Which of 10 crystals that contain cadmium has a Young's modulus of 22 GPa, within 3 GPa? We calculate the Young's modulus for one candidate at a time with SevenNet-l3i5 in SevenNet.

Earlier calculations give the formation energy of each candidate:

| candidate | formation energy (eV/atom) |
|---|---|
| AlCdSbSe (R3m) | -0.436 |
| Cd2Hg2SeS3 (Cm) | -0.396 |
| TiCd2O4 (Pbam) | -1.863 |
| Cd2TeS (P4/mmm) | -0.334 |
| CdCuO2 (P4/mmm) | -0.692 |
| ZnCd5Se5S (Pm) | -0.633 |
| CdAuP3 (C2/m) | -0.097 |
| Mg2ZnCdO4 (R3m) | -1.901 |
| InCdAg2 (Pmm2) | -0.039 |
| ZnCdCu2O4 (Pm) | -0.753 |

In crystals that contain cadmium, a higher formation energy tends to come with a lower Young's modulus. Earlier results show this, and it steers the next pick.

The first candidate is Cd2Hg2SeS3. Its Young's modulus comes out as 39 GPa. That is too high. So we take a crystal with a higher formation energy: CdAuP3, at -0.097 eV/atom. It gives 38 GPa. The value is too high. Next comes InCdAg2, whose formation energy is higher, at -0.039 eV/atom. It gives 20 GPa. This is the crystal we looked for.